The question is which of 13 crystals of two elements has a volume per atom within 0.70 Å³ of 10.67 Å³. Calculations with PBE+D4 in VASP are made for one candidate after another. The table below gives the known mean atomic mass for every candidate.

| candidate | mean atomic mass (u) |
|---|---|
| MgO (zinc blende) | 20.15 |
| Cd2S (P3m1) | 85.63 |
| InSe (P6_3/mmc) | 96.90 |
| PbS (Cmcm) | 119.63 |
| LiCl (rock salt) | 21.20 |
| WSi2 (P6_222) | 80.00 |
| BAs (zinc blende) | 42.87 |
| Fe2O3 (R-3c) | 31.94 |
| WC (Cmmm) | 97.93 |
| ZnS (P6_3mc) | 48.72 |
| MnSb (NiAs type) | 88.35 |
| TiO2 (rutile) | 26.62 |
| SiO2 (rutile) | 20.03 |

Earlier results for crystals of two elements point to a relation between mean atomic mass and volume per atom. A higher mean atomic mass mostly comes with a larger volume per atom. The search is guided by this relation. The first candidate is MnSb. Its volume per atom comes out as 19.13 Å³. The result is above the target. The next candidate, ZnS, has a lower mean atomic mass of 48.72 u and gives 19.50 Å³. The result for ZnS runs against the expected trend. Thus the mean atomic mass is not the only factor. Since the result is too high, SiO2 is chosen next for its lower mean atomic mass of 20.03 u. It yields 7.89 Å³. Line through the last two results: mean atomic mass ≈ 26.90 u. Nearest candidate left is TiO2 at 26.62 u. It gives 10.47 Å³. The result meets the target of 10.67 Å³ within the tolerance. This crystal is the one sought, and the search ends after four runs.